The volume per atom of MgH2 (rutile) as a function of pressure

Using VASP with PBEsol, we search for the pressure giving MgH2 (rutile) a volume per atom of 8.90 Å³, within 0.06 Å³. Any run has to use one of 0, 2.5, 5 and 7.5 GPa.

We start at 0 GPa and obtain 10.00 Å³.

So far the result is too high. Given that pressure lowers the volume per atom, 5 GPa is the natural next step, and it gives 9.19 Å³.

A straight line through the last two runs reaches the target at about 6.8 GPa. The nearest available setting is 7.5 GPa, which gives 8.88 Å³.

That is close enough to the target of 8.90 Å³, and the search stops here.